# Volume per atom of ZnTe (zinc blende) as a function of biaxial strain in the (001) plane

For ZnTe (zinc blende), we look for the biaxial strain in the (001) plane at which the volume per atom equals 29.933 Å³ within a tolerance of 0.060 Å³. The answer is found by running PBE calculations in VASP 6.6.1 at several settings. Runs can be carried out at -1.5, 0, +1.5 and +3 % and at no other settings.

A first calculation at 0 % returns 29.505 Å³. The result up to here was too low. Given that stretching a crystal usually gives it more volume, the appropriate next setting was +3 %, and it gave 30.286 Å³. Drawing a straight line through the two most recent results puts the target at about +1.6 %. The closest setting that can be used is +1.5 %, which gives 29.908 Å³. This is within the tolerance of the target, so the search ended here after three runs.